## Selection of a crystal with a target elastic constant C12 from crystals that contain lutetium

Among 10 crystals that contain lutetium, the one with an elastic constant C12 of 32 GPa, within 4 GPa, was sought. The elastic constant C12 was calculated for one candidate at a time with MACE-MPA-0 in MACE. Values of the formation energy, obtained in earlier calculations, are available for all candidates and are listed below.

```
candidate  structure  formation energy (eV/atom)
Lu2Se2S        P-6m2                     −1.6726
LuNbO4      I4_1/amd                     −3.2004
Lu2Si2O7       Fd-3m                     −3.3122
Lu2Sn2O7       Fd-3m                     −2.7572
LuHf2TaO8        I-4                     −3.5430
LuSc3O6           R3                     −3.7077
LuTlSeS          R3m                     −1.4311
LuYBiP           R3m                     −1.1845
KLuSn2O6      P4/mmm                     −2.1274
LuSc2AlO6      P-6m2                     −3.4393
```

Earlier results for crystals that contain lutetium show that those with a higher formation energy mostly have a lower elastic constant C12. This relation was used to guide the choice of candidates.

For Lu2Sn2O7, the first candidate, the calculation gave 121 GPa.

Too high a result led to the choice of a crystal with a higher formation energy, namely LuYBiP (−1.1845 eV/atom), which yielded 33 GPa.

This crystal was therefore identified as the one sought, after two runs.